For Zr3HfO8 (I-42m), we look for the pressure at which the minimum optical phonon frequency equals 107 cm⁻¹ to within 2 cm⁻¹. Each run uses PBEsol in the unnamed plane-wave code. Calculations can be done at 0, 3, 6 and 12 GPa only, which sets the resolution of the answer.

Starting from 0 GPa, the calculation returns 84 cm⁻¹. Run one was made at the edge of the available settings. Its value was too low, which leaves settings on one side only. Setting 3 GPa comes next and gives 96 cm⁻¹.

From the last two runs, a linear estimate gives 5.8 GPa. At 6 GPa, the closest available setting, the result is 107 cm⁻¹. The result is close enough to 107 cm⁻¹, and no further runs are needed.